The lattice parameter a of Tc (hcp) depends on the pressure, and SCAN runs in VASP are used to find where it reaches 2.701 Å, within 0.002 Å. Calculations can be performed at 0, 5, 10 and 20 GPa only.

The first run, at 5 GPa, gives 2.714 Å.

20 GPa is chosen next because the value is too high and pressure usually shortens the lattice parameters. The calculation returns 2.679 Å.

The last two runs define a straight line that meets the target at about 10.6 GPa. The nearest possible setting, 10 GPa, yields 2.701 Å.

That lies within the tolerance, which ends the search.

All runs from the steps above are collected in the following table in chronological order.

| pressure (GPa) | a (Å) |
|---|---|
| 5 | 2.714 |
| 20 | 2.679 |
| 10 | 2.701 |